### Which share of Cr replaced by Co brings CrSBr (single layer) to the wanted maximum atomic spin moment?

The task is to find the share of Cr replaced by Co that brings the maximum atomic spin moment of CrSBr (single layer) to 2.68 μB, within 0.01 μB. Calculations with PBE in Quantum ESPRESSO 7.5 answer it. We restrict the search to 0, 25, 50 and 75 %, since the setup allows runs at these settings only.

We begin with a run at 75 %, which gives 2.56 μB. At the outermost setting the first run gives a value that is too low. The remaining candidates all lie on one side, and the next run, with 25 %, gives 2.68 μB. This falls within the tolerance, which completes the search in two runs.